# Finding the biaxial strain in the (001) plane at which AlGa2SbAs2 (Cm) has the required minimum direct gap

For AlGa2SbAs2 (Cm), the biaxial strain in the (001) plane that gives a minimum direct gap of 1.083 eV, within 0.010 eV, is sought here with HSE06@PBE in GPAW. All calculations start from structures relaxed with r2SCAN. Calculations can be carried out only at the following settings: -2, -1, 0, +1 and +2 %.

Starting at 0 %, the result is 1.253 eV. A second run at +1 % is needed, as the value is too high and one point does not show the direction. It gives 1.194 eV. The last two runs, joined by a straight line, put the target near +2.9 %. +2 % is the closest available setting and gives 1.076 eV. Here the result falls within the tolerance, which concludes the search.